The lattice parameter c of crystals of space group P3_1 that contain fluorine: a screening study

Among 8 crystals of space group P3_1 that contain fluorine, a crystal with a lattice parameter c of 13.89 Å, within 0.03 Å, is sought. Each candidate is calculated in turn with PBE+U using VASP. Known values of mean atomic mass for all candidates are given below.

| candidate | mean atomic mass (u) |
|---|---|
| VMnOF5 | 27 |
| VCoO2F4 | 27 |
| CrHg2OF5 | 63 |
| VMnO2F4 | 27 |
| VFeOF5 | 27 |
| VFeO2F4 | 27 |
| FeCu2OF5 | 33 |
| VCrO2F4 | 26 |

Among crystals of space group P3_1 that contain fluorine, those with a higher mean atomic mass have mostly had a larger lattice parameter c in earlier results, and the search uses this as a guide. The search starts with VFeO2F4, which gives 13.27 Å. Too low. Moving to a higher mean atomic mass, the next candidate is FeCu2OF5 (33 u), with a result of 13.90 Å. The result agrees with the target of 13.89 Å within the tolerance. The search ends with this crystal.